At what strain along [11-20] under uniaxial stress does the transverse strain of CaSi2 (R-3m) come to -0.3 %, within 0.1 %? Calculations with PBEsol in Quantum ESPRESSO 7.5 answer this. The available settings are limited to -2.4, -1.2, +1.2 and +2.4 %.

At -2.4 %, the first calculation yields 0.5 %. Our current value is too high, and a crystal that is stretched in one direction usually shrinks across it. The search therefore moves to +1.2 %, which gives -0.3 %. The result falls within the tolerance, so the search is finished after two runs.